Which of the crystals that contain phosphorus has the wanted volume per atom

This entry looks for a volume per atom of 20.467 Å³, to within 0.300 Å³, among 9 crystals that contain phosphorus, calculating one candidate at a time with PBE+D3 in Quantum ESPRESSO 7.5. Known mean atomic mass for all candidates:

| candidate | mean atomic mass (u) |
|---|---|
| AlInP2 (R3m) | 50.9 |
| AlP (zinc blende) | 29.0 |
| AlB3P4 (Pmm2) | 22.9 |
| NaZnP (P4/nmm) | 39.8 |
| GaP (zinc blende) | 50.3 |
| Al4P3N (P-43m) | 26.9 |
| Zn3P2 (Pn-3m) | 51.6 |
| InP (zinc blende) | 72.9 |
| Al4Sb3P (P-43m) | 63.0 |

Guiding the choice: in earlier results for crystals that contain phosphorus, those with a higher mean atomic mass mostly had a larger volume per atom.

The search starts with Al4P3N, whose volume per atom comes out at 17.431 Å³.

Too low. Next is NaZnP, which has a higher mean atomic mass (39.8 u), giving 18.313 Å³.

The linear estimate from the last two results is a mean atomic mass of about 71.3 u. Of the crystals left, InP, at 72.9 u, is nearest, and it gives 25.983 Å³.

The two most recent results, joined by a straight line, point to a mean atomic mass of roughly 49.1 u. GaP, with 50.3 u, is the nearest remaining candidate, and its calculation gave 20.487 Å³.

That matches the target within tolerance, and the search ends with this crystal.